### Thickness of a film with (001) faces needed for a given surface energy in WMoSi4 (I4_1/amd)

The question here is at which thickness of a film with (001) faces the surface energy of WMoSi4 (I4_1/amd) reaches 2.714 J/m², within 0.002 J/m². It is answered with PBEsol calculations in GPAW. Calculations for this entry are available only at 3.9, 7.8, 11.7 and 15.6 Å.

The first run, at 3.9 Å, gives 2.625 J/m². The opening run sat at the end of the available range and fell short of the target. Only one direction is left to try, so 11.7 Å follows, with a result of 2.711 J/m². The direction is right but the distance too short. At 15.6 Å, further along, the value comes out at 2.715 J/m². With this the result falls inside the tolerance, so no further runs are needed.